Finding a crystal with a target density among crystals of space group R-3c

Candidate by candidate, r2SCAN calculations in the unnamed code test 10 crystals of space group R-3c for a density within 0.20 g/cm³ of 2.04 g/cm³.

The following table gives the known mean atomic mass of each candidate.

| candidate | mean atomic mass (u) |
|---|---|
| AlPO3 | 21 |
| LaAlO3 | 43 |
| Cs3Tl2Cl9 | 80 |
| In2O3 | 56 |
| N | 14 |
| LiNbO3 | 30 |
| Ga2O3 | 37 |
| KH3F4 | 15 |
| Al2O3 | 20 |
| Zr3N2 | 60 |

The search draws on a trend in earlier results for crystals of space group R-3c. Those with a higher mean atomic mass mostly show a higher density.

Cs3Tl2Cl9 goes first, with a density of 4.18 g/cm³. To bring the value down, we try In2O3, with a mean atomic mass of 56 u, which is lower. It returns 7.23 g/cm³. Against expectation, In2O3 takes the result further from the target. The mean atomic mass clearly does not settle everything, and the search goes on. To bring the value down, we try N, with a mean atomic mass of 14 u, which is lower. It returns 0.99 g/cm³. A linear estimate from the last two results points to a mean atomic mass near 21 u. The closest candidate left is AlPO3, at 21 u, which yields 3.69 g/cm³. On a straight line, the target sits at a mean atomic mass around 17 u. We pick KH3F4, whose mean atomic mass of 15 u comes closest, and obtain 2.17 g/cm³. The result meets the target of 2.04 g/cm³, so this crystal is the answer.